In this protocol the mean nearest-neighbour distance of 8 crystals of four elements is calculated one crystal after the other with r2SCAN in GPAW until one of them reaches 2.57 Å within 0.02 Å.

The candidates are listed below together with their mean atomic mass, which is known beforehand.

```
candidate,structure,mean atomic mass (u)
Cd3HgTe2S2,P3m1,107.1
NaCuSnN2,P-4m2,46.7
Ga2In4Sb3As3,C2,99.1
ScP2S4I,P4/mmm,45.3
Ti6FeTeS,P-6,55.9
BaCdAsF,P4/nmm,85.9
Ta2WCN2,Pm,97.6
LaTa2AlO8,Cm,54.6
```

Earlier results for crystals of four elements show that those with a higher mean atomic mass mostly also have a larger mean nearest-neighbour distance, and this guides the choice of the next candidate.

The first candidate is NaCuSnN2, for which the mean nearest-neighbour distance comes out as 2.24 Å.

Since the result lies below the target, we turn to a crystal with a higher mean atomic mass, namely Ta2WCN2 at 97.6 u. It gives 2.08 Å.

The result for Ta2WCN2 moved away from the target, contrary to the rule of thumb, so the mean atomic mass is evidently not the only factor. The search continues nonetheless. To raise the value toward the target, a crystal with a higher mean atomic mass is chosen next: Cd3HgTe2S2, at 107.1 u, which gives 2.63 Å.

By a straight line through the last two results, the target lies near a mean atomic mass of 106.1 u. Ga2In4Sb3As3 comes closest among the rest (99.1 u) and gives 2.58 Å.

Since the value falls inside the tolerance, the search ends here with this crystal as the one sought.